Identification of a crystal with a given effective electron mass among crystals of four elements

The target is an effective electron mass of 1.58 mₑ, with a tolerance of 0.04 mₑ, and the candidates are 8 crystals of four elements. Their effective electron mass is calculated individually with r2SCAN+D3(BJ) in the unnamed code.

The band gap of each candidate is known from earlier calculations and is listed in the following table.

| candidate | band gap (eV) |
|---|---|
| Hf2Sn2SeS7 (P3m1) | 1.05 |
| Li6SiSn2F18 (P3) | 6.65 |
| SiH9C3Cl (P2_1/m) | 6.47 |
| Zr2Sn2SeS7 (P3m1) | 1.02 |
| CaCdC2O6 (R-3) | 4.32 |
| CaMgC2O6 (R-3) | 5.89 |
| Li6Si2SnF18 (P3) | 7.13 |
| Si2GeSn3N8 (Cm) | 1.67 |

Within crystals of four elements, those with a larger band gap have in earlier results mostly shown a larger effective electron mass. The next candidate is chosen with this in mind.

The search begins with Li6SiSn2F18. Its effective electron mass is 0.97 mₑ. The result falls short of the target. The next candidate is therefore Li6Si2SnF18, whose band gap is larger at 7.13 eV. Its result is 1.57 mₑ. The crystal sought has thereby been found, after two runs in total.